The aim is to find the pressure that gives Li2Te (antifluorite) a mean nearest-neighbour distance of 2.66 Å, to within 0.01 Å. We run calculations with CHGNet 0.3.0 in the chgnet package to find it. The runs are limited to 0, 2, 4 and 6 GPa.

At 4 GPa, the first run gives 2.71 Å.

It is known that pressure usually brings the atoms closer together. The current value is too high, so the next setting was 6 GPa. This run gave 2.67 Å.

This result is within the tolerance. The search took two runs in total.